This search uses rSCAN in VASP to find out at which thickness of a hydrogen-capped film with (010) faces the minimum direct gap of Si3Sn (Fmm2) comes to 1.2 eV, within 0.1 eV. The structures used here had been relaxed beforehand with a different method, r2SCAN. Runs can be done only at 4.8, 9.6, 14.5 and 19.3 Å, and at no other settings.

At 19.3 Å, the first result is 0.7 eV.

Run one used an extreme setting, and its value was too low. That leaves settings on one side only, and 9.6 Å comes next, giving 1.2 eV.

Close enough to 1.2 eV, so no further runs are needed.